To find the biaxial strain in the (0001) plane that gives Bi (R-3m) a minimum optical phonon frequency of 70.54 cm⁻¹ within 0.60 cm⁻¹, I ran a series of PBEsol calculations with GPAW. I could run the calculations only at the following settings: -0.75, 0, +0.75 and +1.5 %.

The starting point was 0 %, where the value came out as 66.80 cm⁻¹.

The value was too low. Since one run alone does not indicate the direction, a second run followed at -0.75 %, giving 70.27 cm⁻¹. With this value inside the tolerance, I ended the search, having made two runs.